### Which biaxial strain in the (010) plane gives IrRuO4 (Cmmm) the wanted mean nearest-neighbour distance

To find the biaxial strain in the (010) plane at which the mean nearest-neighbour distance of IrRuO4 (Cmmm) is 1.9391 Å, within 0.0010 Å, I ran a series of calculations with PBEsol in VASP. The settings open to us are -2.4, -1.6, -0.8 and 0 %, and no other values can be run.

The first setting was 0 %, with a result of 1.9464 Å. The value so far was too high, and since stretching a crystal usually moves its atoms apart, the next setting had to lie on the side that corrects this. I chose -1.6 %, which gave 1.9307 Å. A linear estimate from the last two runs gives roughly -0.74 %, and since -0.8 % is the nearest available setting, I ran that and obtained 1.9387 Å. Since this lies within the tolerance, the search was complete after three runs.

To keep things in one place, I have collected all of those runs below, in the order they were made.

```
strain (%)  mean nearest-neighbour distance (Å)
0                                        1.9464
-1.6                                     1.9307
-0.8                                     1.9387
```